Goal: among 13 crystals of space group C2/c, one with a band gap of 8.649 eV, within 0.300 eV. Candidates run one by one with mBJ in VASP. Structures were relaxed beforehand with PBE.

Mean atomic mass, already known, for each candidate:

```json
[
  {"candidate": "SiO2", "mean atomic mass (u)": 20},
  {"candidate": "Cu2PbO2", "mean atomic mass (u)": 73},
  {"candidate": "K2SiO3", "mean atomic mass (u)": 26},
  {"candidate": "Ag3PO4", "mean atomic mass (u)": 52},
  {"candidate": "CO2", "mean atomic mass (u)": 15},
  {"candidate": "NaLiC2", "mean atomic mass (u)": 13},
  {"candidate": "NaLiSi2", "mean atomic mass (u)": 22},
  {"candidate": "KFeTe2", "mean atomic mass (u)": 88},
  {"candidate": "Li5HfP3", "mean atomic mass (u)": 34},
  {"candidate": "Si2GeO6", "mean atomic mass (u)": 25},
  {"candidate": "NaBiO2", "mean atomic mass (u)": 66},
  {"candidate": "SbAsO5", "mean atomic mass (u)": 40},
  {"candidate": "Li2PbO2", "mean atomic mass (u)": 51}
]
```

Among crystals of space group C2/c, a higher mean atomic mass has mostly gone with a smaller band gap in earlier results. The choice follows this.

Run 1 is KFeTe2, with band gap at 0.589 eV.

The result is too low, so SiO2 follows, its mean atomic mass lower at 20 u. Result 8.524 eV.

Done: SiO2 gives 8.524 eV, in two runs.